# Finding the pressure that gives CaC2 (I4/mmm) its desired mean nearest-neighbour distance

The aim here is to find the pressure at which CaC2 (I4/mmm) attains a mean nearest-neighbour distance of 1.6671 Å, to within 0.0010 Å. The answer comes from calculations with PBEsol+D3(BJ), run in Quantum ESPRESSO. Within this study, a crystal can be computed at 0, 2, 4, 6 and 8 GPa only.

An initial run is made at 0 GPa, and it gives 1.6807 Å. It is well established that pressure usually brings the atoms closer together. As the current result was too high, the setting 2 GPa was the sensible next choice, and it returned 1.6739 Å. A straight line through the previous two results meets the target at approximately 4.0 GPa. Running at the nearest available setting, 4 GPa, gives 1.6677 Å. With this result inside the tolerance, the search is complete after three runs.

The table below lists every run described above, in the order in which the runs were carried out.

| pressure (GPa) | mean nearest-neighbour distance (Å) |
|---|---|
| 0 | 1.6807 |
| 2 | 1.6739 |
| 4 | 1.6677 |